Among 10 crystals that contain caesium, which one comes to a volume per atom of 44.3 Å³, within 1.0 Å³? To find out, PBEsol calculations are run in VASP 6.6.1, one crystal at a time.

For every candidate the mean atomic mass is known in advance. It is given in the table below.

| candidate | structure | mean atomic mass (u) |
|---|---|---|
| CsCu4S3 | P4/mmm | 60.4 |
| CsKH2F4 | I422 | 31.3 |
| Cs4SnTeS3 | Imm2 | 97.1 |
| Cs2CuF6 | Fm-3m | 49.3 |
| CsPbCl3 | Pnma | 89.3 |
| Cs3LuBr6 | Fm-3m | 105.3 |
| CsBi2 | cubic Laves | 183.6 |
| Cs3RbBr4 | Pm-3m | 100.5 |
| Cs2NaScF6 | Fm-3m | 44.8 |
| CsInSe3 | P2_1/c | 96.9 |

In previous results for crystals that contain caesium, the volume per atom is mostly larger when the mean atomic mass is higher. That trend guides which candidate to try.

First calculated: Cs2CuF6, giving 19.3 Å³. That is below the target, so the next candidate has a higher mean atomic mass: Cs3LuBr6, at 105.3 u. It gives 44.0 Å³. The result is within the tolerance. This is the crystal we were searching for.